Calculations with PET-OMat-S in UPET, done one candidate at a time, were used to find which of 10 crystals of space group R-3m has an elastic constant C11 of 437 GPa, within 5 GPa. Each candidate already has a calculated mean nearest-neighbour distance from earlier work. These are the values:

| candidate | mean nearest-neighbour distance (Å) |
|---|---|
| Al2Ni3Cu3 | 2.470 |
| Cu3Pt2 | 2.581 |
| TiCrC2 | 2.085 |
| AlNi2PtIr4 | 2.531 |
| Sc6InN7 | 2.264 |
| FeCo2Ni | 2.493 |
| TaAgN2 | 2.108 |
| Sb | 2.950 |
| HfTi2V2N5 | 2.117 |
| Co3Ni3Cu2 | 2.422 |

For crystals of space group R-3m, previous results show a trend: larger mean nearest-neighbour distance, mostly lower elastic constant C11. The choice of candidates follows it. First candidate: HfTi2V2N5, with an elastic constant C11 of 410 GPa. Too low, so next a crystal with a smaller mean nearest-neighbour distance: TiCrC2 (2.085 Å), which gives 436 GPa. That is close enough to 437 GPa to be within the tolerance, so this crystal is the one sought.